Suppose a maximum zone-centre phonon frequency without LO shift of 524 cm⁻¹ is required, within 30 cm⁻¹. Which of 12 crystals of three elements provides it? We calculate candidates one at a time, using VASP with PBEsol.

The candidates, with their known mean atomic mass, are:

```json
[
  {"candidate": "Sr2MnO3 (Immm)", "mean atomic mass (u)": 46},
  {"candidate": "CsPbBr3 (Pnma)", "mean atomic mass (u)": 116},
  {"candidate": "TiCoCu2 (P4mm)", "mean atomic mass (u)": 58},
  {"candidate": "CsBaBr3 (Pnma)", "mean atomic mass (u)": 102},
  {"candidate": "Mg3Ag2Se4 (P-43m)", "mean atomic mass (u)": 67},
  {"candidate": "ZrTi2C3 (I4/mmm)", "mean atomic mass (u)": 37},
  {"candidate": "Li2SiO3 (Cmc2_1)", "mean atomic mass (u)": 15},
  {"candidate": "B4BiP3 (Amm2)", "mean atomic mass (u)": 43},
  {"candidate": "LiBiO2 (I4_1/amd)", "mean atomic mass (u)": 62},
  {"candidate": "Cs2ZrI6 (Fm-3m)", "mean atomic mass (u)": 124},
  {"candidate": "LuNiSb (half-Heusler)", "mean atomic mass (u)": 118},
  {"candidate": "TiV2W (Heusler)", "mean atomic mass (u)": 83}
]
```

Here we rely on earlier results for crystals of three elements, in which a higher mean atomic mass mostly goes together with a lower maximum zone-centre phonon frequency without LO shift. For ZrTi2C3, the first candidate, the result is 670 cm⁻¹. To bring the result down, the search picks a crystal with a higher mean atomic mass: TiCoCu2 (58 u). It gives 294 cm⁻¹. Drawing a straight line through the last two points suggests a mean atomic mass of roughly 45 u. We take Sr2MnO3, with 46 u, and obtain 540 cm⁻¹. This is the crystal we were looking for, so the search ends.